We search 14 crystals that contain magnesium for one with a minimum direct gap of 1.36 eV, allowing 0.07 eV either way. Each candidate is calculated on its own, with PBEsol in VASP. Keep in mind that the structures were first relaxed with PBE, and only then were the values calculated with another method. Before we start, the table shows the known mean atomic mass of every candidate.

| candidate | structure | mean atomic mass (u) |
|---|---|---|
| MgF2 | Imma | 20.77 |
| MgV2O6 | C2/m | 24.69 |
| Mg6Te2SeS3 | P31m | 48.02 |
| Mg3ZnO4 | P2/m | 25.29 |
| Mg6ZnSe7 | R-3m | 54.57 |
| MgZn5Cd2Te8 | P3m1 | 99.80 |
| MgGeN2 | P2_1/c | 31.24 |
| Mg2SiSnN4 | I-4 | 31.43 |
| MgZn5Hg2Te8 | P3m1 | 110.82 |
| CaMgPt3O8 | R3m | 59.82 |
| MgHgS2 | Cm | 72.25 |
| MgZnGe4O10 | Amm2 | 33.76 |
| MgSiP2 | Pna2_1 | 28.58 |
| MgZnO2 | C2/m | 30.42 |

Here is a helpful pattern from earlier results: among crystals that contain magnesium, the minimum direct gap mostly falls as the mean atomic mass rises. So we let the mean atomic mass guide our choice.

First we calculate MgHgS2 and get a minimum direct gap of 0.85 eV.

Too low. So we look for a lower mean atomic mass and choose CaMgPt3O8, at 59.82 u. Its result is 1.32 eV.

We have found our crystal, so the search is finished.